Among 8 crystals of space group P2_12_12, which one has a mean nearest-neighbour distance of 2.41 Å to within 0.02 Å? I find out by calculating candidates one by one with SevenNet-l3i5, in SevenNet.

Each candidate's mean atomic mass is given below. These values are known before the search starts.

| candidate | mean atomic mass (u) |
|---|---|
| ZrTiS4 | 44.56 |
| ZrTiO4 | 33.85 |
| ZrNbO4 | 41.35 |
| HfTiS4 | 59.10 |
| NbAlO4 | 30.65 |
| ZrSiO4 | 30.55 |
| ZrHfO4 | 55.62 |
| GeSnO4 | 42.56 |

Among crystals of space group P2_12_12, a higher mean atomic mass has mostly gone with a larger mean nearest-neighbour distance in earlier results. I let this guide which candidate to try. Beginning with ZrNbO4, I get 2.04 Å. Too low. I therefore pick HfTiS4, whose mean atomic mass is higher at 59.10 u, and obtain 2.42 Å. This is the crystal I was looking for.